For Si2GeO6 (C2), runs with HSE06 in VASP search for the biaxial strain in the (001) plane that brings the band gap to 6.64 eV, within 0.01 eV. Geometries come from an earlier relaxation with PBEsol. At settings other than -2.4, -1.2, 0, +1.2 and +2.4 %, no runs can be done.

The search begins at +1.2 %, with a result of 6.69 eV.

With the value above target and no direction yet known, a run at +2.4 % follows and yields 6.64 eV. This falls within the tolerance, so the search for 6.64 eV ends with two runs.